At which number of layers does the band gap of SnS2 (P6_3mc) come to 1.060 eV, within 0.030 eV? This is determined with LDA in CP2K. No settings other than 1, 2, 3 and 5 layers were considered in the runs.

The search is started at 1 layer, which gives 1.498 eV. A value that is too high was obtained in the first run, which used the extreme setting. Only one side is therefore left, and 2 layers is run next, giving 1.278 eV.

Since the last step fell short, the setting is moved further in the same direction, to 5 layers. This yields 0.885 eV. Between 2 layers and 5 layers the target must be crossed, so 3 layers is calculated next and gives 1.062 eV. The target is thus met within the tolerance after four runs.